### Screening crystals that contain silver by net spin moment per atom

Here the task is to find, among 9 crystals that contain silver, a crystal whose net spin moment per atom is 0.436 μB, with a tolerance of 0.030 μB. Each candidate is calculated separately with WC, running GPAW 26.7.0. The geometries used here come from an earlier relaxation with PBE, which is a different method.

From earlier calculations I already know the density of states near the Fermi level of each candidate:

```
candidate   structure  DOS within 0.2 eV of the Fermi level (states/eV per atom)
Cd3CoAgPt3       P4mm                                                       0.80
CoAg          WC type                                                       1.09
Co2NiAg          P4mm                                                       1.05
AlCoAgPt         P4mm                                                       0.92
AlCoAg2       Heusler                                                       1.17
Cd3CoCu3Ag       P4mm                                                       0.56
Cd3CoAgRu3       P4mm                                                       1.12
CoAg2Pb       Heusler                                                       0.93
Cd3CoAgAu3       P4mm                                                       0.56
```

Among crystals that contain silver, a higher density of states near the Fermi level has mostly gone with a larger net spin moment per atom in earlier results, so I let that steer the search. Starting with Co2NiAg, I get 0.969 μB. That is too high, so I turn to a crystal with a lower density of states near the Fermi level: Cd3CoCu3Ag, at 0.56 states/eV per atom. It gives 0.167 μB. Since the value lies below the target, I choose a crystal with a higher density of states near the Fermi level. This is AlCoAgPt (0.92 states/eV per atom), which gives 0.297 μB. That is too low, so I turn to a crystal with a higher density of states near the Fermi level: CoAg2Pb, at 0.93 states/eV per atom. It gives 0.421 μB. This is close enough to the target of 0.436 μB, so I stop here with this crystal after four runs.